The volume per atom of Na4Cr4As3P (Pmm2) is to be brought to 18.493 Å³, with a tolerance of 0.010 Å³, by varying the strain along [001] under uniaxial stress. All values are obtained from PBEsol calculations in the unnamed code. It is assumed that runs are possible at 0, +0.8, +1.6 and +2.4 % and at no other settings.

At +2.4 %, the calculation yields 18.637 Å³. The next setting is fixed by the observation that stretching a crystal usually gives it more volume. As the present value is too high, the run is made at +1.6 %. It gives 18.569 Å³.

If the last two points are joined by a straight line, the target is met at roughly +0.71 %. At +0.8 %, the nearest setting that can be used, the result is 18.494 Å³. Since this lies within the tolerance, no further run is needed.

All runs described above are listed below in the order in which they were carried out.

```
strain (%)	volume per atom (Å³)
2.4	18.637
1.6	18.569
0.8	18.494
```